MgTe (wurtzite), minimum direct gap. Want 3.39 eV, within 0.01 eV. Will scan thickness of a film with (11-20) faces. HSE06@PBE calculations in GPAW 26.7.0. Structures were relaxed beforehand with a different method, PBEsol. The available settings are 6.8, 11.4, 16 and 20.5 Å. Nothing in between can be run.

First calculation at 6.8 Å gives 3.49 eV.

The value from the first run was too high. That run was already at an end of the available settings. So the search moves to the one side left. Next is 16 Å, with 3.39 eV. The result is within the tolerance. The search is finished after two runs.